To identify which of 14 crystals that contain zirconium has an elastic constant C13 of 194.42 GPa within 5.00 GPa, we calculate the candidates one at a time with PET-OMat-S in UPET. We collect the formation energy of the candidates, taken from earlier calculations, in the following table.

| candidate | formation energy (eV/atom) |
|---|---|
| ZrVC2 (P4/mmm) | −0.500 |
| ZrNiGe2 (P4/nmm) | −0.590 |
| ZrCo6NiGe5 (P-6m2) | −0.237 |
| Zr4Hf2Ni3Pt3Ge6 (P-4m2) | −0.862 |
| ZrMo2CN2 (P3m1) | −0.536 |
| Zr3TaN4 (R-3m) | −1.602 |
| ZrSiC2 (R3m) | 0.032 |
| ZrCrN2 (P-6) | −0.894 |
| Zr2PC (P-3m1) | −1.016 |
| Zr3HfN4 (P4/mmm) | −1.815 |
| Zr3Hf3C2N2 (R-3) | −1.097 |
| ZrTa4N5 (P-6m2) | −1.255 |
| ZrTiNbN3 (P3m1) | −1.493 |
| Zr2HfN3 (I4/mmm) | −1.818 |

Among crystals that contain zirconium, a higher formation energy mostly goes with a lower elastic constant C13 in earlier results. We use this trend to choose the next candidate. The search begins with ZrVC2, which yields 107.03 GPa. Being below the target, this points to a crystal with a lower formation energy, and ZrTiNbN3, at −1.493 eV/atom, yields 214.18 GPa. A linear estimate from the last two points suggests a formation energy near −1.310 eV/atom. The closest remaining candidate is ZrTa4N5, at −1.255 eV/atom, giving 149.13 GPa. Search terminated without result. From the results so far and the search rule, the sought crystal should have a formation energy between −1.493 eV/atom and −1.255 eV/atom. None of the untried candidates falls in this interval. Closest value obtained: 214.18 GPa, for ZrTiNbN3.